A target bulk modulus among crystals that contain indium

Which of 15 crystals that contain indium has a bulk modulus of 115.2 GPa, within 4.0 GPa? The bulk modulus is calculated with SevenNet-0 in SevenNet for one candidate at a time. For each candidate, the mean nearest-neighbour distance is known from earlier calculations and is given below.

\begin{tabular}{lrr}
\hline
candidate & structure & mean nearest-neighbour distance (Å) \\
\hline
TiGaInAs3 & P3m1 & 2.5044 \\
AlIn5As3N3 & Cm & 2.2341 \\
YV2InO8 & I-4 & 1.8534 \\
Al3In3SbAs3P2 & P31m & 2.5145 \\
In2CuAu & Cmmm & 2.7905 \\
InNi3Sn3 & Cm & 2.6108 \\
Sc9In2SnB3 & P-3m1 & 2.5311 \\
Al3InO6 & C2/m & 1.8449 \\
ScInCu2O4 & C2/m & 1.9288 \\
In4AsP3 & Cm & 2.5825 \\
AlGa2InO6 & Cm & 1.9001 \\
YInO3 & C2/m & 2.1593 \\
YInO3 & R32 & 2.2058 \\
AlGa3In2Sb6 & P3m1 & 2.7308 \\
Al2Ga3InAs4N2 & Cm & 2.1647 \\
\hline
\end{tabular}

Within crystals that contain indium, earlier results link a larger mean nearest-neighbour distance to a smaller value of bulk modulus in most cases. The candidates are chosen accordingly.

The search starts with YV2InO8, whose bulk modulus comes out as 137.4 GPa. To bring the value down, the next candidate is ScInCu2O4, with a larger mean nearest-neighbour distance of 1.9288 Å. Its result is 127.7 GPa. Because the result is too high, Al2Ga3InAs4N2 is calculated next. Its mean nearest-neighbour distance of 2.1647 Å is larger, and it yields 58.9 GPa. The result lies below the target. The search therefore moves to YInO3 (C2/m), whose mean nearest-neighbour distance is smaller at 2.1593 Å, and obtains 114.9 GPa. This crystal fulfils the condition, which concludes the search.